Selecting films with (111) faces by maximum atomic spin moment

Among 14 films with (111) faces, the one sought has a maximum atomic spin moment of 1.76 μB, allowing 0.10 μB. Its maximum atomic spin moment is obtained candidate by candidate with PBE in CP2K 2026.2. The crystal structures had been relaxed with PBEsol before these calculations.

Below, the density of states near the Fermi level of each candidate is given as found in earlier calculations.

\begin{tabular}{lrrr}
\hline
candidate & crystal structure & film & DOS within 0.2 eV of the Fermi level (states/eV per atom) \\
\hline
La2MnGa6(111) & – & 10 Å, Ga at the surface & 0.58 \\
La2MnGa3Ge3(111) & – & 10 Å, Ge at the surface & 0.31 \\
Fe3Ni2Mo3(111) & – & 8 Å, Mo at the surface & 1.16 \\
MnNi3(111) & Cu3Au type & 8.1 Å & 0.96 \\
GaNi3(111) & Cu3Au type & 6.1 Å & 1.00 \\
Fe3Pt(111) & Cu3Au type & 10.6 Å & 1.14 \\
La2MnGa3Cd3(111) & – & 10 Å, Cd at the surface & 0.93 \\
Ti4V2Ni3(111) & – & 10 Å, V at the surface & 1.99 \\
FeCo3(111) & Cu3Au type & 4.0 Å & 1.29 \\
Fe3Ge(111) & Cu3Au type & 4.2 Å & 1.04 \\
Fe6AuPt(111) & – & 8 Å, Au at the surface & 1.09 \\
Fe3Ni2Pt3(111) & – & 8 Å, Pt at the surface & 0.77 \\
La2MnAl3Ga3(111) & – & 10 Å, Al at the surface & 0.57 \\
Ni3Pt(111) & Cu3Au type & 4.2 Å & 1.60 \\
\hline
\end{tabular}

Among films with (111) faces, a higher density of states near the Fermi level has mostly gone with a smaller maximum atomic spin moment in earlier results, and the search uses this to choose. The search opens with Ti4V2Ni3(111), whose maximum atomic spin moment comes out as 0.00 μB. With the result too low, Fe3Ni2Mo3(111) is chosen for its lower density of states near the Fermi level of 1.16 states/eV per atom. It returns 1.78 μB. The search ends here, since this crystal meets the target of 1.76 μB.